### Uniaxial stress of YAl2GaN4 (P-42m) versus strain along [001] under uniaxial stress: search for a target value

Runs with PBEsol in VASP determine at which strain along [001] under uniaxial stress the uniaxial stress of YAl2GaN4 (P-42m) comes to -1.06 GPa, within 0.10 GPa. Runs can be made at -1, -0.5, +0.5 and +1 % and at no other settings.

We start at -0.5 % and obtain -0.54 GPa.

Because more stretching needs more tensile stress, a value that is too high points to the next setting, -1 %. It gives -1.05 GPa.

This lies within the tolerance, and the search is complete.